## A wanted volume per atom among crystals that contain silicon

Among 10 crystals that contain silicon, I want one whose volume per atom is 21.755 Å³, within 0.500 Å³. I run PET-OMAD-S in UPET, one candidate after another. The mean atomic mass of each candidate is already known:

| candidate | mean atomic mass (u) |
|---|---|
| Ta2Si3C5 (I-4m2) | 50.6 |
| Mg2SiSnN4 (Pm) | 31.4 |
| Ba3SrSi8 (Cmmm) | 60.4 |
| Si5Ge7 (P3m1) | 54.1 |
| CaCu2SiTe4 (I-42m) | 88.2 |
| Si3C (Pmn2_1) | 24.1 |
| Mg2SiGeSe6 (R3) | 62.3 |
| YAlSi (Cmcm) | 48.0 |
| TiPt6Si2 (P-62m) | 141.6 |
| Si4GeSn (Imm2) | 50.6 |

Earlier results for crystals that contain silicon show that those with a higher mean atomic mass mostly have a larger volume per atom. I use this to choose candidates.

YAlSi comes first. It gives 19.113 Å³. That is below the target. Next is Mg2SiGeSe6, with a higher mean atomic mass of 62.3 u. Result: 21.642 Å³. This is the crystal I was looking for.